Task: among 12 crystals of space group P4mm, find one with a c-axis Drude plasma energy of 2.332 eV, within 0.100 eV. Each candidate is calculated separately with r2SCAN in VASP.

Earlier calculations give the volume per atom of each candidate, listed in the table below.

```
candidate  volume per atom (Å³)
NbGaRhRu                 14.675
IrRuSiGe                 13.517
TiCuPtW                  14.831
TiCuRuW                  14.289
TaAlRhRu                 14.559
NbAlRhW                  15.518
Ti2CuRu                  14.446
AlRhRuW                  13.992
TiIrRuW                  15.115
VIrRuGe                  13.753
Ta2CuRu                  15.374
TaCuRhRu                 14.232
```

In earlier results for crystals of space group P4mm, crystals with a larger volume per atom mostly show a lower c-axis Drude plasma energy. That is the rule used here to select candidates.

The search begins with TiCuPtW, whose c-axis Drude plasma energy is 2.723 eV.

That is too high, so the next candidate should have a larger volume per atom: TiIrRuW, with 15.115 Å³. It gives 2.376 eV.

Since the result lies within the tolerance, the search is over and this crystal is the one sought.